**Which of the crystals with the zinc-blende structure has the wanted lattice parameter a**

The aim is to find, among 10 crystals with the zinc-blende structure, one with a lattice parameter a of 5.71 Å, within 0.06 Å. Candidates are calculated one by one with PBE+D3(BJ) in VASP 6.6.1. The mean atomic mass of each candidate is already known:

| candidate | mean atomic mass (u) |
|---|---|
| InAs | 95 |
| BeS | 21 |
| BeTe | 68 |
| AlN | 20 |
| GaAs | 72 |
| CuCl | 49 |
| InP | 73 |
| InSb | 118 |
| CuO | 40 |
| BeSe | 44 |

In earlier results for crystals with the zinc-blende structure, mean atomic mass and lattice parameter a mostly rise together. A candidate with a higher mean atomic mass is therefore expected to have a larger lattice parameter a. First: CuCl. Result: 5.34 Å. Below the target. BeTe has a higher mean atomic mass, 68 u, and gives 5.59 Å. A linear estimate from the last two results gives a mean atomic mass of about 77 u. The closest remaining candidate is InP, with 73 u. It gives 5.89 Å. Above the target. GaAs has a lower mean atomic mass, 72 u, and gives 5.68 Å. The result lies within the tolerance, so this is the crystal being sought.